Using tblite 0.8.0 and GFN1-xTB, a series of runs was performed on GeSn (zinc blende) to locate the biaxial strain in the (110) plane at which its mean nearest-neighbour distance equals 2.620 Å within 0.001 Å. The available settings are limited to -2.25, -1.5, -0.75 and 0 %.

Starting at 0 %, the calculation returns 2.638 Å.

The result up to this point is too high. Given that stretching a crystal usually moves its atoms apart, the setting −0.75 % is taken next, and it gives 2.629 Å.

According to a straight line through the last two values, the target should be met at roughly −1.50 %. The run at −1.5 %, the nearest setting available, gives 2.620 Å.

This meets the target: at −1.5 % the value is 2.620 Å.